I look for the pressure at which the density of AlCuAg (P3m1) comes to 7.632 g/cm³, within 0.030 g/cm³, using r2SCAN in the unnamed code. I could only run the calculations at 0, 3, 6 and 9 GPa.

At 0 GPa, the first result is 7.440 g/cm³. Because pressure raises the density and the current value is too low, the next setting to try is 3 GPa. It gives 7.622 g/cm³. This falls within the tolerance, so I ended the search.